Using PET-MAD-S 1.6 in UPET 0.3.1, we calculate the volume per atom of one candidate after another from 13 crystals that contain antimony until one comes within 0.5 Å³ of 30.2 Å³.

The candidates, with their known mean atomic mass, are listed in the following table.

```json
[
  {"candidate": "GaIn3Sb2As2", "structure": "Pmm2", "mean atomic mass (u)": 100.94},
  {"candidate": "Al2Ga4Sb3N3", "structure": "Pm", "mean atomic mass (u)": 61.68},
  {"candidate": "Al4Sb3As", "structure": "Amm2", "mean atomic mass (u)": 68.52},
  {"candidate": "Al2GaSbAs2", "structure": "I-4m2", "mean atomic mass (u)": 65.88},
  {"candidate": "SbAsTe2Se", "structure": "Imm2", "mean atomic mass (u)": 106.17},
  {"candidate": "Cu3SbS4", "structure": "Pmm2", "mean atomic mass (u)": 55.08},
  {"candidate": "AlIn2Sb3", "structure": "Imm2", "mean atomic mass (u)": 103.65},
  {"candidate": "InBSbP", "structure": "Pmm2", "mean atomic mass (u)": 69.59},
  {"candidate": "InSi2SbO8", "structure": "I-4m2", "mean atomic mass (u)": 35.06},
  {"candidate": "AlSb", "structure": "zinc blende", "mean atomic mass (u)": 74.37},
  {"candidate": "Al3SbPN", "structure": "Cm", "mean atomic mass (u)": 41.28},
  {"candidate": "Pt5PbSb", "structure": "P4/mmm", "mean atomic mass (u)": 186.34},
  {"candidate": "Ga2BiSb", "structure": "P-4m2", "mean atomic mass (u)": 117.55}
]
```

Earlier results for crystals that contain antimony show that those with a higher mean atomic mass mostly have a larger volume per atom. This guides the choice of the next candidate.

First, Al2Ga4Sb3N3 is calculated, giving 19.1 Å³. As the result lies below the target, the next choice is Ga2BiSb, with a higher mean atomic mass of 117.55 u. It gives 30.5 Å³. The result fits the target, so this is the crystal in question. In all, two runs were made.